Search for the share of Rb replaced by K at which CsRb3I2Br2 (I4/mmm) reaches a target volume per atom

Runs with PBE in GPAW determine at which share of Rb replaced by K the volume per atom of CsRb3I2Br2 (I4/mmm) comes to 50.5 Å³, within 0.2 Å³. No settings other than 0, 33.3, 66.7 and 100 % are available for runs.

A first run at 66.7 % yields 47.7 Å³. The result lies below the target, and a single run gives no direction. The run at 33.3 % gives 49.2 Å³.

By a straight line through the last two runs, the target lies near 4 %. At 0 %, the nearest available setting, the result is 50.5 Å³. That is close enough to the target, so the search stops here.